### Finding the pressure that gives Hg2TeO3 (Pma2) the wanted minimum direct gap

This search looks for the pressure that brings the minimum direct gap of Hg2TeO3 (Pma2) to 2.00 eV, within 0.02 eV, using PBE+D3(BJ) in VASP. Possible settings: 0, 0.5, 1, 1.5 and 2 GPa only.

A first calculation at 0 GPa yields 2.35 eV.

Result too high at the extreme setting used first. Only one side is left to try, starting with 0.5 GPa: 2.23 eV.

By a straight line through the last two points, the target lies at about 1.46 GPa. The run at 1.5 GPa, the closest setting available, gives 2.01 eV.

The search ends with this run, as the result lies within the tolerance.